Search among films that contain tin for a target surface energy

Among 13 films that contain tin, which one has a surface energy of 2.107 J/m², within 0.050 J/m²? MACE-MPA-0 calculations in MACE are run for one candidate at a time.

The mean nearest-neighbour distance of each candidate is known from earlier calculations. The table lists them.

| candidate | crystal structure | film | mean nearest-neighbour distance (Å) |
|---|---|---|---|
| Ag3Sn(100) | Pmmn | 9.8 Å | 2.989 |
| CuSn(11-20) | NiAs type | 8.2 Å | 2.621 |
| Ge2SnTeSe2(11-20) | P3m1 | 6.2 Å | 2.614 |
| GeSnTeSe(11-20) | R3m | 6.4 Å | 2.678 |
| YAuSn(10-10) | P6_3mc | 8.2 Å | 2.869 |
| SrSnS3(010) | Pnma | 5.8 Å | 2.550 |
| CuAuSn(100) | I4/mmm | 6.1 Å | 2.710 |
| SnTe(110) | rock salt | 11.3 Å | 3.086 |
| Sn3Te2Se(10-10) | P-3m1 | 7.6 Å | 2.928 |
| SnAs(001) | rock salt | 11.4 Å | 2.801 |
| NiCuAgSn(110) | F-43m | 8.9 Å | 2.646 |
| FeRu2Sn(110) | Heusler | 4.3 Å | 2.578 |
| GeSnO4(001) | P-42_1m | 18.3 Å | 1.943 |

For films that contain tin, earlier results indicate that the surface energy is mostly lower where the mean nearest-neighbour distance is larger. The search uses this to decide which candidate to try.

First candidate: CuAuSn(100), with 0.669 J/m². Too low. Next is a crystal with a smaller mean nearest-neighbour distance, GeSnO4(001) at 1.943 Å. Result: 2.076 J/m². This crystal meets the target. Done.